# Tuning the minimum direct gap of AlGa6InAs6P2 (Cm) by shear strain between [100] and [010]

Calculations with RPBE in GPAW are used to find at which shear strain between [100] and [010] the minimum direct gap of AlGa6InAs6P2 (Cm) equals 0.90 eV, within 0.01 eV. The calculations start from structures that had already been relaxed with LDA. Calculations are available only at 0, +0.75, +1.5 and +2.25 %.

The search begins at +2.25 %, which gives 0.82 eV. The search began at the end of the range of settings, where the result came out too low. This leaves settings on one side only. With +1.5 % the calculation gives 0.85 eV. A straight line through the last two runs reaches the target at about +0.25 %. The nearest available setting is 0 %, which gives 0.90 eV. The result is within the tolerance, and with that the search is complete after three runs.